At which biaxial strain in the plane normal to [001] does the shortest interatomic distance of CaO (NiAs type) come to 2.382 Å, within a tolerance of 0.001 Å? To answer this, a series of PBEsol calculations was run in the unnamed code. Calculations are available only at -4.07, -3.79, -0.77, -0.55 and 0 %, so the answer can be given only in terms of these settings.

The first run, at 0 %, gives 2.393 Å. The present value is too high. Given that stretching a crystal usually moves its atoms apart, the appropriate step is towards -0.55 %, and the run at that setting returned 2.385 Å.

A linear estimate from the two latest runs gives about -0.76 % for the target, and the nearest available setting, -0.77 %, produces 2.382 Å. No further calculation is required, as this result already lies within the tolerance.